The strain along [1-100] under uniaxial stress at which the volume per atom of GaIn3Se4 (P3m1) reaches 28.22 Å³, within 0.02 Å³, was determined from PBE+D3(BJ) calculations performed with VASP. The search is limited to the values -0.75, 0, +0.75 and +1.5 %, at which calculations can be performed.

The search was started at +1.5 %, where 28.42 Å³ was found.

The value obtained so far was too high. Since stretching a crystal usually gives it more volume, the search moved to 0 %, which gave 28.21 Å³.

This result agrees with the target within the tolerance, so that no further runs were required.

Interpolation between the runs places a value of exactly 28.22 Å³ at about +0.071 %.